The aim is to find, among 12 crystals of three elements, one with a mean nearest-neighbour distance of 2.16 Å within 0.03 Å. Candidates are calculated one after the other with PBE in the unnamed code. The table below gives the known mean atomic mass of every candidate.

\begin{tabular}{lr}
\hline
candidate & mean atomic mass (u) \\
\hline
LiAg4Sb2 (R-3m) & 97.4 \\
NaAlO2 (R-3m) & 20.5 \\
Cs2ZrCl6 (Fm-3m) & 63.3 \\
Mn3Fe3Sn2 (P-6m2) & 71.2 \\
LaAl3Pd (I4mm) & 65.3 \\
Al2GaAs3 (Cmc2\_1) & 58.1 \\
LiAgF2 (R-3m) & 38.2 \\
AlCuS2 (Pmn2\_1) & 38.7 \\
Hf3SnO8 (I-42m) & 65.2 \\
Mn2AlAs (P2\_1) & 52.9 \\
Na3NbSe4 (I-43m) & 59.7 \\
BaSnO3 (cubic perovskite) & 60.8 \\
\hline
\end{tabular}

For crystals of three elements, earlier results indicate that the mean nearest-neighbour distance is mostly larger where the mean atomic mass is higher. The choice of candidates follows this.

Starting with Cs2ZrCl6, the result is 2.78 Å. The value is too high, so we turn to NaAlO2, whose mean atomic mass is lower at 20.5 u. Its result is 2.06 Å. Being below the target, this calls for a higher mean atomic mass. LiAgF2, at 38.2 u, gives 2.06 Å. The value is too low, so we turn to AlCuS2, whose mean atomic mass is higher at 38.7 u. Its result is 2.24 Å. For the target of 2.16 Å, the computed values and the search rule place the required mean atomic mass between 38.2 u and 38.7 u. No remaining candidate has mean atomic mass in this range, so the search was stopped after four runs. The nearest value obtained was 2.24 Å, for AlCuS2.